## Finding the pressure that gives TaAlCoRu (P4mm) a chosen maximum zone-centre phonon frequency without LO shift

The aim is to find the pressure at which the maximum zone-centre phonon frequency without LO shift of TaAlCoRu (P4mm) reaches 345.08 cm⁻¹, within 1.00 cm⁻¹. Calculations with MACE-MPA-0 in MACE answer this. The calculations are available only at the following settings: 0, 2, 4 and 6 GPa.

Starting at 0 GPa, the calculation returns 337.99 cm⁻¹. The first run was made at an extreme setting. Its result was too low. This left only the settings on one side as candidates. The next choice was 4 GPa, which gave 351.55 cm⁻¹. Drawing a straight line through the last two points places the target near 2.1 GPa. At 2 GPa, the nearest setting, the result is 344.85 cm⁻¹. At 2 GPa, the value 344.85 cm⁻¹ lies within the tolerance. The search ends after three runs.